# Search for the biaxial strain in the (0001) plane that gives MgS (P3m1) a target mean nearest-neighbour distance

The question is at which biaxial strain in the (0001) plane the mean nearest-neighbour distance of MgS (P3m1) reaches 2.454 Å, within 0.001 Å. Calculations with PBE in the unnamed plane-wave code answer it. No runs can be made at settings other than -1, 0, +1 and +2 %.

The search starts at 0 %. The result is 2.466 Å.
Status: the value is too high. Known relation: stretching a crystal usually moves its atoms apart. Next setting: -1 %. Result: 2.454 Å.
The target of 2.454 Å is met within the tolerance. The search stops here.